Calculations with PBEsol in CP2K 2026.2 were run on 8 crystals of space group Cm, one at a time, to find one whose minimum direct gap reached 1.133 eV within 0.005 eV. The calculations started from structures already relaxed with PBE+D3(BJ). Before the runs, the mean atomic mass of all candidates was available, as follows.

| candidate | mean atomic mass (u) |
|---|---|
| W4Se3S5 | 94.38 |
| Mo4Se7S | 80.72 |
| W4Te3Se5 | 126.08 |
| WMoTe2S2 | 99.85 |
| W4Se7S | 110.02 |
| W2MoS6 | 72.89 |
| WMo2S6 | 63.12 |
| W2Mo2Se7S | 95.37 |

Among crystals of space group Cm, a higher mean atomic mass had mostly gone with a smaller minimum direct gap in earlier results. The search was steered by this.

Run 1 was on W4Te3Se5. The minimum direct gap came to 0.891 eV. Below target, so the search went to W4Se3S5, whose mean atomic mass of 94.38 u is lower. Result: 1.132 eV. Its result lay within the tolerance, so this was the crystal looked for. The search ended after two runs.